**Setting the uniaxial stress of ThZrTiO6 (Cm) by means of the strain along [100] under uniaxial stress**

I searched for the strain along [100] under uniaxial stress at which the calculated uniaxial stress of ThZrTiO6 (Cm) equals 2.569 GPa within 0.200 GPa. All runs used PBEsol in the unnamed code. I could run the calculations only at the following settings: -1.6, -0.8, +0.8 and +1.6 %.

A first run at -0.8 % resulted in -1.196 GPa. The last result was too low, and because more stretching needs more tensile stress, the following run used +0.8 %. It returned 1.274 GPa. According to a linear estimate, the target lies at about +1.64 %. The run at +1.6 %, as close to this as the settings allow, gave 2.560 GPa. The result meets the target of 2.569 GPa within the tolerance, which ended the search after three runs.